Which of 14 crystals that contain lead has an elastic constant C11 of 76.4 GPa, within 9.0 GPa? To answer this, we calculated the elastic constant C11 of the candidates one at a time, with SevenNet-0 in SevenNet 0.13.0.

Previous calculations provide the mean nearest-neighbour distance for all candidates, which are summarised in the table that follows.

```
candidate	mean nearest-neighbour distance (Å)
Mg2Pb (antifluorite)	2.998
La2SnPbO6 (R-3)	2.209
Ti3SnPb2O9 (P-3m1)	2.141
Zr2SnPbO6 (P4/mmm)	2.274
TiTaPb2O6 (P4/mmm)	2.153
SrTi2PbO6 (Fm-3m)	2.143
HfTiPb2O6 (R3m)	2.075
ScPb2SbO6 (Fm-3m)	2.185
KPbAs (P4_2/mmc)	2.986
ZrHfPb2O6 (R3m)	2.131
Ba2TiPbO6 (P4mm)	2.165
Rh6GePb (P-6m2)	2.750
TaNbPb2O6 (P4/mmm)	2.194
Lu3PbS4 (Pm-3m)	2.782
```

Since earlier work on crystals that contain lead found that a larger mean nearest-neighbour distance usually accompanies a lower elastic constant C11, the candidates were chosen with this in mind.

1. The search opened with ScPb2SbO6, which gave 257.2 GPa.
2. With the value above the target, we moved to KPbAs, whose mean nearest-neighbour distance of 2.986 Å is larger, and found 70.2 GPa.

With this result the sought crystal had been found, and no further candidates were examined.